The question is at which strain along [100] under uniaxial stress the density of SnSe (Pnma) equals 5.989 g/cm³, to within 0.005 g/cm³. It is answered by r2SCAN+rVV10 calculations carried out in the unnamed plane-wave code. Runs are available only at the following settings: -1.6, -0.8, 0, +0.8 and +1.6 %.

Starting at -0.8 %, the result is 6.038 g/cm³. The current result is too high. It is known that stretching a crystal usually lowers its density. Accordingly, 0 % is chosen next. Result: 6.014 g/cm³.

Assuming a linear dependence between the last two runs gives +0.83 %. The closest setting available, +0.8 %, yields 5.987 g/cm³. This value lies within the tolerance around the target of 5.989 g/cm³, so the search stops here.

Summary of all runs, in the order carried out:

| strain (%) | density (g/cm³) |
|---|---|
| -0.8 | 6.038 |
| 0 | 6.014 |
| 0.8 | 5.987 |